We search 9 crystals of space group P-4m2 that contain nitrogen for a longitudinal speed of sound of 8.9 km/s, within 0.2 km/s. Each candidate needs its own calculation. These use r2SCAN in VASP 6.6.1.

Previous calculations provide the mean nearest-neighbour distance for all candidates. They are listed in the following table.

```
candidate	mean nearest-neighbour distance (Å)
B2AsN	1.78
In2PN	2.30
InAlN2	1.97
Ga2PN	2.11
Y2AlInN4	2.12
AlInB2N4	1.74
Sc2AlInN4	2.05
Al2GaInN4	1.94
In2AsN	2.33
```

Among crystals of space group P-4m2 that contain nitrogen, a larger mean nearest-neighbour distance mostly goes with a lower longitudinal speed of sound. This is known from earlier results. It guides the choice of candidates.

We begin with Sc2AlInN4, which gives 7.2 km/s. This is too low. So we pick a crystal with a smaller mean nearest-neighbour distance: Al2GaInN4, with 1.94 Å. It gives 7.9 km/s. By a straight line through the last two results, we need a mean nearest-neighbour distance of about 1.78 Å. B2AsN has 1.78 Å, the nearest value left. Its result is 9.7 km/s. Look at the range of mean nearest-neighbour distance that the search points to. It runs from 1.78 Å to 1.94 Å. This range follows from the results so far and from the rule that guided the search. None of the remaining candidates lies in it. Of all crystals tried in the three runs, B2AsN came nearest, at 9.7 km/s. So the search ends without finding the wanted crystal.